## A wanted bulk modulus sought among crystals that contain cadmium

The search concerns 10 crystals that contain cadmium, of which one with a bulk modulus of 101.79 GPa (within 3.00 GPa) is wanted. Each bulk modulus is calculated separately with PBE in CP2K.

Earlier calculations give the following values of the mean nearest-neighbour distance for the candidates.

```
candidate          mean nearest-neighbour distance (Å)
Cd3Te2Se (P3m1)                                   2.78
ZnCdO2 (P3m1)                                     2.05
GaCd2Ni3 (P4/mmm)                                 2.61
HgCdSe2 (P-4m2)                                   2.70
Cd2HgTe2S (P3m1)                                  2.73
CdTe (P3_121)                                     2.90
CdPtS2 (P4/mmm)                                   2.63
ZnCd2Se3 (P3m1)                                   2.59
CdHgTeS (Pmm2)                                    2.71
ScCd (CsCl type)                                  3.07
```

Among crystals that contain cadmium, a lower bulk modulus is mostly seen where the mean nearest-neighbour distance is larger, according to earlier results. This guides the selection. ZnCd2Se3 is calculated first and yields 46.67 GPa. Too low a value is obtained, so the search moves to a smaller mean nearest-neighbour distance. For ZnCdO2, with 2.05 Å, the result is 102.03 GPa. The crystal sought is thus found after two runs.